For Sr (bcc), we look for the biaxial strain in the (111) plane that brings the density of states near the Fermi level to 1.38 states/eV per atom, allowing a tolerance of 0.01 states/eV per atom. Each run is a calculation with r2SCAN+rVV10 in VASP. The calculations are limited to a fixed set of settings, namely -1.5, -0.75, 0, +0.75 and +1.5 %, and no values in between are available.

A first run at 0 % yields 1.50 states/eV per atom. That is too high, and from one run we cannot tell which way to go. So we try +0.75 % as well, which gives 1.54 states/eV per atom. Treating the last two runs as lying on a straight line, the target falls at about -2.25 %. At -1.5 %, the nearest available setting, we find 1.38 states/eV per atom. With this the target of 1.38 states/eV per atom is reached within the tolerance, and the search ends after three runs.